Tuning the transverse strain of MoP2 (C2/m) by strain along [001] under uniaxial stress

For MoP2 (C2/m), which strain along [001] under uniaxial stress gives a transverse strain of -0.338 %, within 0.070 %? Each run is an r2SCAN+SOC calculation in the unnamed code. Only the following settings are available: -2.4, -1.2, +1.2 and +2.4 %.

The search begins at -1.2 %, with a result of 0.348 %. Because a crystal that is stretched in one direction usually shrinks across it and the current value is too high, the next setting to try is +2.4 %. This yields -0.577 %. From the last two runs, a straight line puts the target at about +1.5 %. At +1.2 % the value is -0.298 %. The result is close enough to the target -0.338 %. No further run is needed.